The aim is to find, among 10 crystals that contain tin, a crystal whose maximum zone-centre phonon frequency without LO shift comes to 616.5 cm⁻¹ within 10.0 cm⁻¹. The maximum zone-centre phonon frequency without LO shift of one candidate at a time is calculated with PET-MAD-S 1.6+D3(BJ) in UPET 0.3.1.

For each candidate, the volume per atom is already available from earlier calculations and is collected in the table that follows.

```
candidate                  volume per atom (Å³)
HfSnI8 (P2)                              39.887
SnPI (Cm)                                30.760
TiSn2Se2S4 (P3m1)                        22.614
TiSn3Se4S4 (P3m1)                        23.487
TiSn3Se2S6 (Cm)                          23.130
SnPbP2 (R3m)                             31.079
Mg2GeSnN4 (Pc)                           12.727
SnPbAsP (R3m)                            32.829
ZrSnSe3S (Cm)                            25.413
BaSnO3 (cubic perovskite)                13.969
```

The choice of candidates followed a trend seen in earlier results for crystals that contain tin, where a larger volume per atom mostly comes with a lower maximum zone-centre phonon frequency without LO shift.

Calculating SnPbAsP first yields a maximum zone-centre phonon frequency without LO shift of 369.6 cm⁻¹. The result is too low. A crystal with a smaller volume per atom is chosen next, namely TiSn3Se2S6, with 23.130 Å³, and the calculation gives 343.5 cm⁻¹. With TiSn3Se2S6, the result moved the wrong way despite the rule of thumb, so other factors besides the volume per atom play a part. The search is continued. To bring the value up, the search turns to BaSnO3, which has a smaller volume per atom of 13.969 Å³. Its result is 621.8 cm⁻¹. This crystal is therefore the one the search was looking for, found after three runs.